## A wanted lattice parameter a among crystals of space group P422

The aim is to find, among 10 crystals of space group P422, one with a lattice parameter a of 4.9379 Å, to within 0.0600 Å. Candidates are calculated one after another with MACE-MPA-0, using MACE.

The table below gives the known mean atomic mass of each candidate.

```
candidate	mean atomic mass (u)
TaNbS8	53.0
HfTi2GeO8	39.6
HfNbGe2O8	45.4
ZrHfGe2O8	45.2
Ta8B3C	124.3
ZrHfTi2O8	41.1
HfWTe8	138.3
Mn2ZnIn8Cu	96.4
ZrHfNb2O8	48.6
HfTi2MoO8	41.5
```

For crystals of space group P422, earlier results suggest that mean atomic mass and lattice parameter a rise together: a higher mean atomic mass usually means a larger lattice parameter a. This is how the candidates are chosen.

For TaNbS8, the first candidate, the result is 5.5683 Å. Too high, so a lower mean atomic mass is wanted next. HfTi2GeO8, with 39.6 u, gives 4.9710 Å. So this crystal meets the target 4.9379 Å, and no further candidates need to be checked.